Screening crystals of three elements for a target minimum direct gap

Using PBE in SIESTA, we calculate the minimum direct gap of 11 crystals of three elements one by one until we find a minimum direct gap of 0.671 eV within 0.100 eV. Before the calculations, all structures were relaxed with a different method, PBEsol. For each candidate we already have the mean atomic mass, which is shown here.

| candidate | structure | mean atomic mass (u) |
|---|---|---|
| SiGeO4 | I4_1md | 27.5 |
| NaGaS2 | I-42d | 39.2 |
| SrIn2P2 | P6_3/mmc | 75.8 |
| YAlO3 | P6_3/mmc | 32.8 |
| ZnCd2S3 | C2 | 64.4 |
| Sc3GaP4 | Cm | 41.1 |
| Sc2InN3 | P2_1/m | 41.1 |
| Ga4Te3Se3 | C2 | 89.9 |
| Zn3PbS4 | R3m | 66.4 |
| ZrHf2O6 | I4/mmm | 60.5 |
| YTaO4 | P2/c | 55.6 |

Previous results for crystals of three elements indicate that the minimum direct gap is mostly smaller when the mean atomic mass is higher. That helps us choose among the candidates.

The first candidate is SiGeO4, and its minimum direct gap comes out as 2.732 eV. The value exceeds the target, so YTaO4, with a higher mean atomic mass of 55.6 u, comes next and gives 4.386 eV. For YTaO4 the rule of thumb fails, since its result lies further from the target. Other factors besides the mean atomic mass matter, and the search continues. To lower the result, a candidate with a higher mean atomic mass is needed, and Ga4Te3Se3 (89.9 u) is calculated next, giving 0.622 eV. So this is the crystal we were looking for.